Problem: find the share of Sn replaced by Pb for which the mean nearest-neighbour distance of LaSnO (P4/nmm) is 2.604 Å, within 0.002 Å. Method: calculations with PBEsol, carried out in the unnamed plane-wave code. We are restricted to runs at 0, 25, 50, 75 and 100 %.

A first run is made at 100 %, and it gives 2.645 Å. Next comes 75 %, which gives 2.632 Å. It is chosen because the first run, made at the extreme setting, gave a value that was too high, so only settings on the opposite side are left to try.

A straight line through the last two runs reaches the target at about 21 %. The nearest available setting is 25 %, which gives 2.611 Å. From a straight line through the two latest points, the target should be near 8 %. At 0 %, the nearest possible setting, we get 2.603 Å. Since this value lies within the tolerance, no further run is needed.